This page records a search among 11 crystals that contain aluminium for a formation energy of -0.400 eV/atom, with a tolerance of 0.080 eV/atom. Each candidate is calculated in turn with optB86b-vdW in VASP.

We already have the mean nearest-neighbour distances of all the candidates from earlier work:

\begin{tabular}{lrr}
\hline
candidate & structure & mean nearest-neighbour distance (Å) \\
\hline
ZrAl3 & I4/mmm & 2.8321 \\
Al2PN & P3m1 & 2.0319 \\
AlInO3 & cubic perovskite & 2.0006 \\
Al7Sn & P4/mmm & 2.8701 \\
NbAlFe2 & Heusler & 2.5516 \\
AlBSbP & P3m1 & 2.1667 \\
Y2Sc5AlN8 & C222 & 2.2330 \\
Zn2AlAgSe2S2 & Fmm2 & 2.3618 \\
Al6SbAs3P2 & P3m1 & 2.4468 \\
AlIn & Cmmm & 3.0796 \\
AlGa & Cmmm & 2.7953 \\
\hline
\end{tabular}

Earlier results for crystals that contain aluminium show that those with a larger mean nearest-neighbour distance mostly have a higher formation energy, which guides the choice.

The search begins with AlGa, giving 0.058 eV/atom. This is above the target, so we move to a crystal with a smaller mean nearest-neighbour distance, namely Al6SbAs3P2 (2.4468 Å), which gives -0.445 eV/atom. This crystal is the one sought, which ends the search after two runs.